Among 10 crystals that contain strontium, one with a maximum zone-centre phonon frequency without LO shift of 729.08 cm⁻¹, within 10.00 cm⁻¹, is sought. Candidates are calculated one at a time with SevenNet-l3i5 in SevenNet 0.13.0.

Each candidate's mean atomic mass is known beforehand and listed below.

| candidate | mean atomic mass (u) |
|---|---|
| SrZrHfPbO6 (Pm) | 66.1 |
| BaSrIrO4 (I4mm) | 68.7 |
| Sr2ScNbO6 (P4/mmm) | 40.9 |
| SrPb2TeO6 (Fm-3m) | 72.6 |
| BaSrTiSnO6 (Pmm2) | 48.8 |
| Sr2ZrSnO6 (Pmna) | 48.1 |
| SrTi2SnO6 (P4mm) | 39.8 |
| Sr2MgB2O6 (C2/m) | 28.8 |
| BaSrCuO3 (Imm2) | 56.1 |
| Sr3Zr2PbO9 (P4/mmm) | 53.1 |

For crystals that contain strontium, earlier results link a higher mean atomic mass mostly to a lower maximum zone-centre phonon frequency without LO shift. The search uses this to choose candidates.

The first candidate is SrZrHfPbO6, with a maximum zone-centre phonon frequency without LO shift of 716.61 cm⁻¹. Too low, hence a lower mean atomic mass. BaSrCuO3, at 56.1 u, gives 481.06 cm⁻¹. The result for BaSrCuO3 moved away from the target, against the rule of thumb, so mean atomic mass is not all that counts. The search goes on. Since the value is too low, the search moves to a lower mean atomic mass: Sr2ScNbO6 (40.9 u), giving 755.71 cm⁻¹. Since the value is too high, the search moves to a higher mean atomic mass: Sr2ZrSnO6 (48.1 u), giving 790.28 cm⁻¹. Contrary to the rule of thumb, the value for Sr2ZrSnO6 departs from the target. Other factors than mean atomic mass matter, and the search goes on. Since the value is too high, the search moves to a higher mean atomic mass: Sr3Zr2PbO9 (53.1 u), giving 733.07 cm⁻¹. This crystal meets the target 729.08 cm⁻¹ within the tolerance and ends the search after five runs.